## Dependence of the mean nearest-neighbour distance of ZnS (P6_3mc) on biaxial strain in the (11-20) plane

This section determines the biaxial strain in the (11-20) plane required for ZnS (P6_3mc) to reach a mean nearest-neighbour distance of 2.365 Å within 0.002 Å. All runs were performed in VASP at the HSE06 level. Only the settings -2.4, -1.2, 0, +1.2 and +2.4 % can be used for the runs.

Starting at 0 % gave 2.348 Å. It is known that stretching a crystal usually moves its atoms apart. Because the current value is too low, +2.4 % was chosen next, and it yielded 2.364 Å. The target of 2.365 Å is thereby met within the tolerance, and the search was stopped.